Target band gap: a search among crystals of space group I4/m

Which of the 11 crystals of space group I4/m has a band gap of 2.182 eV, to within 0.100 eV? The band gap is calculated for one candidate at a time with LDA in GPAW. The geometries used here were obtained from an earlier relaxation with PBE.

Below, the candidates are listed together with their mean atomic mass, which is known beforehand.

```
candidate  mean atomic mass (u)
MgMoPb2O6                    63
HfTiPb2O6                    74
Na4IrO4                      39
CoRePb2O6                    76
Sr2HfTiO6                    50
Nb5As4                       85
Ca2MgMoO6                    30
Ca2ZrTiO6                    32
MgCd2MoO6                    44
Sr2TiMoO6                    42
Ta5As4                      134
```

In earlier results for crystals of space group I4/m, crystals whose mean atomic mass is higher mostly have a band gap that is smaller. This trend steers the search.

The calculation for CoRePb2O6, the first candidate, yields a band gap of 0.000 eV. The result lies below the target. We therefore move to a lower mean atomic mass and try Ca2MgMoO6 (30 u), which gives 2.274 eV. The value is close enough to 2.182 eV, so this is the crystal required.